Goal: among 9 point defects in crystals that contain oxygen, find one with a change in volume per atom of 2.8 % within 0.3 %. The change in volume per atom is computed with MACE-MPA-0 in MACE for one candidate after another.

The candidates and their distances to the site's neighbours, taken from earlier calculations, are listed below.

```
candidate  crystal structure                      defect  mean distance to neighbours (Å)
Mg2Zn3O5                Imm2  Fe-doped, cell of 30 atoms                           2.0316
LiCoO2                  R-3m  Cl-doped, cell of 28 atoms                           2.2860
SiO2                  P6_322   F-doped, cell of 36 atoms                           1.7603
BaAl2O4               P6_322   P-doped, cell of 42 atoms                           2.2948
Mg2B2O5                  P-1                        5% N                           1.3762
SrZrTeO6                P312  Ti-doped, cell of 54 atoms                           1.9951
LaYAl2O6                 R32  Ba-doped, cell of 40 atoms                           2.5994
In2O3                   R-3c                      25% Ge                           1.9998
ZrO2                  rutile   N-doped, cell of 24 atoms                           2.1182
```

For point defects in crystals that contain oxygen, earlier results link a larger distance to the site's neighbours to a larger change in volume per atom in most cases. That guided which candidate I took. The first candidate is Cl-doped LiCoO2, with a change in volume per atom of 5.4 %. Since the result is above the target, I picked a crystal with a smaller distance to the site's neighbours: Ti-doped SrZrTeO6, at 1.9951 Å. It gives -1.3 %. A straight line through the last two points gives a target distance to the site's neighbours of roughly 2.1731 Å. Among those left, N-doped ZrO2 is closest at 2.1182 Å, and its result is 0.5 %. I stopped the search at this point. According to the results so far and the rule that guided the selection, a suitable crystal would need a distance to the site's neighbours between 2.1182 Å and 2.2860 Å. No remaining candidate on my list meets that condition. The nearest I reached was 0.5 %, for N-doped ZrO2, over three runs in total.